The question addressed here was at which biaxial strain in the (100) plane the volume per atom of K3Cd2Cl7 (I4/mmm) would equal 29.15 Å³ to within 0.05 Å³. It was answered with PBE calculations in SIESTA. The grid of settings comprised -2.25, -1.5, -0.75 and 0 % only.

The search began at -1.5 %, where the value was 29.47 Å³. The result was too high. It is known that stretching a crystal usually gives it more volume. The search therefore moved to -2.25 %, and this run gave 29.16 Å³. The result met the target of 29.15 Å³ within the tolerance, so no further runs were made.